## Selection by surface energy within a set of films with (110) faces

The goal is to find, among 10 films with (110) faces, a crystal with a surface energy of 1.440 J/m². A deviation of 0.050 J/m² is accepted. The surface energy of each candidate is computed separately with PBE in VASP 6.6.1.

The table below gives the mean nearest-neighbour distance of each candidate, taken from earlier calculations.

```json
[
  {"candidate": "Sn2TeS3(110)", "crystal structure": "Imm2", "film": "10.9 Å", "mean nearest-neighbour distance (Å)": 2.618},
  {"candidate": "LiBO2(110)", "crystal structure": "I-42d", "film": "4.5 Å", "mean nearest-neighbour distance (Å)": 1.523},
  {"candidate": "NiCu3(110)", "crystal structure": "Pmmm", "film": "6.2 Å", "mean nearest-neighbour distance (Å)": 2.503},
  {"candidate": "AlSb(110)", "crystal structure": "zinc blende", "film": "4.4 Å", "mean nearest-neighbour distance (Å)": 2.642},
  {"candidate": "InNi2Sn(110)", "crystal structure": "Heusler", "film": "6.7 Å", "mean nearest-neighbour distance (Å)": 2.684},
  {"candidate": "AlNi(110)", "crystal structure": "CsCl type", "film": "4.1 Å", "mean nearest-neighbour distance (Å)": 2.477},
  {"candidate": "MnAlInCu(110)", "crystal structure": "P4mm", "film": "4.2 Å", "mean nearest-neighbour distance (Å)": 2.585},
  {"candidate": "Li2MgCd(110)", "crystal structure": "Heusler", "film": "4.7 Å", "mean nearest-neighbour distance (Å)": 2.953},
  {"candidate": "TiCoCu2(110)", "crystal structure": "Pmmm", "film": "6.5 Å", "mean nearest-neighbour distance (Å)": 2.411},
  {"candidate": "ZnPt(110)", "crystal structure": "P4/mmm", "film": "14.2 Å", "mean nearest-neighbour distance (Å)": 2.672}
]
```

Earlier results indicate a rule for films with (110) faces. Those with a larger mean nearest-neighbour distance mostly show a lower surface energy. The search relies on this rule.

1. We start with Sn2TeS3(110). The calculation gives 0.209 J/m².
2. The target is higher than this result. A candidate with a smaller mean nearest-neighbour distance is therefore chosen. TiCoCu2(110), at 2.411 Å, gives 1.634 J/m².
3. The target is estimated at a mean nearest-neighbour distance of about 2.439 Å by a straight line through the last two points, and AlNi(110), with 2.477 Å, is the closest remaining choice. It gives 1.638 J/m².
4. The result for AlNi(110) runs against the rule. Clearly mean nearest-neighbour distance is not the only factor. With the value too high, the next candidate is MnAlInCu(110), with a larger mean nearest-neighbour distance (2.585 Å). It yields 0.966 J/m².
5. From a linear estimate through the last two points, the target lies at a mean nearest-neighbour distance of about 2.509 Å. NiCu3(110), at 2.503 Å, comes closest and returns 1.438 J/m².

This is the crystal that was looked for. No further candidates need to be checked.